Searching among crystals that contain zinc for a given mean nearest-neighbour distance

Which of 13 crystals that contain zinc has a mean nearest-neighbour distance of 1.997 Å, to within 0.040 Å? The mean nearest-neighbour distance is calculated with MACE-MPA-0 in MACE 0.3.16, one candidate at a time.

The table lists the candidates together with their mean atomic masses, which are already known.

| candidate | mean atomic mass (u) |
|---|---|
| Cs2Zn3TeN2 (P6/mmm) | 77 |
| Sc4ZnCdO8 (F-43m) | 35 |
| SrHfZnCd3Sb4 (Pm) | 116 |
| Zn2AlPN4 (I-4) | 31 |
| Zn3SeS2 (P3m1) | 57 |
| ZnAlPt (half-Heusler) | 96 |
| ZnAlGaO4 (R3m) | 32 |
| LuZnAlPd (F-43m) | 93 |
| Mg2Zn2SiGeO8 (Cm) | 29 |
| ZnFe2S4 (spinel) | 44 |
| Mg3Zn2HgO6 (Cm) | 42 |
| Zn3Ni2Cu (P4/mmm) | 63 |
| ZnAl5O8 (F-43m) | 23 |

For crystals that contain zinc, earlier results indicate that the mean nearest-neighbour distance is mostly larger where the mean atomic mass is higher. We let this steer the search.

Starting with ZnAlGaO4, the calculation gives 1.946 Å. The target has not been reached, and so the next choice is Mg3Zn2HgO6, with a higher mean atomic mass (42 u). This gives 2.011 Å. With this result we have found the crystal sought, and the search ends.